# Searching crystals of three elements for a given density

Question: which of 10 crystals of three elements has a density of 6.96 g/cm³, within 0.20 g/cm³? We calculate the density with PBE in SIESTA, one candidate at a time. Known beforehand, the mean atomic mass of the candidates:

```
candidate,structure,mean atomic mass (u)
YSc2N3,Immm,36.81
Cd3SbN,Pmmm,94.60
Si4Ge5C3,Cm,42.63
Hg4SeS3,Pm,122.19
ZrHf3O8,P-4m2,62.89
Al3BiAs2,I-4m2,73.30
Ni2PdPt,Pmm2,104.72
Ga4AsN3,R3m,49.48
NaCu3O2,R-3m,40.94
TaCu3Te4,P-43m,110.25
```

Among crystals of three elements, a higher mean atomic mass has mostly gone with a higher density in earlier results, so the search uses that.

The first run, for NaCu3O2, gives 4.53 g/cm³. The result is below the target, so we move to a higher mean atomic mass. Al3BiAs2 has 73.30 u and gives 4.53 g/cm³. Too low, so we go to a higher mean atomic mass: Ni2PdPt (104.72 u), which gives 13.03 g/cm³. Above target. Next is Cd3SbN, with a lower mean atomic mass of 94.60 u. Result: 7.09 g/cm³. That fits, so the search stops with this crystal after four runs.